## Screening crystals that contain indium for a target band gap

The aim is to identify which of 10 crystals that contain indium has a band gap of 3.0 eV, within 0.1 eV. The band gap is calculated for one candidate at a time, using LDA in CP2K. The formation energy of each candidate is known from earlier calculations and is listed below.

| candidate | formation energy (eV/atom) |
|---|---|
| Ti2InAgO6 (I-42m) | -2.37 |
| AlGaIn2As2P2 (Cmm2) | -0.32 |
| AlGa5In2As8 (Cm) | -0.30 |
| ScInGe2O7 (C2) | -2.39 |
| InBO3 (R-3c) | -2.30 |
| Al2In3P5 (Imm2) | -0.38 |
| AlGaInSb3 (Imm2) | -0.14 |
| Ga3InSb2As2 (P3m1) | -0.18 |
| AlGaInSb3 (P3m1) | -0.13 |
| ScAl2InSe6 (Cm) | -0.94 |

Earlier results for crystals that contain indium show that those with a higher formation energy mostly have a smaller band gap. This relation is used to guide the choice of candidates.

The first calculation is carried out for AlGaIn2As2P2 and yields a band gap of 0.6 eV.

As the result is too low, a candidate with a lower formation energy is taken next. For ScInGe2O7 (-2.39 eV/atom), the calculation gives 3.0 eV.

This crystal meets the criterion, and no further candidates need to be examined.